Using PBEsol in VASP, we seek the biaxial strain in the (001) plane for which the minimum optical phonon frequency of CsO (Immm) comes to 72.7 cm⁻¹, allowing a tolerance of 0.4 cm⁻¹. Runs were possible at -1.2, 0, +1.2 and +2.4 % and at no other settings, which limits the question to these points.

The first run, at 0 %, gives 69.7 cm⁻¹. The value is too low. Because one run cannot indicate the direction, a second one at +2.4 % is needed, and it gives 63.9 cm⁻¹. Drawing a straight line through the last two results places the target near −1.2 %. The run at −1.2 %, the nearest possible setting, gives 72.5 cm⁻¹. The value is therefore acceptable, and the search concludes after three runs in total.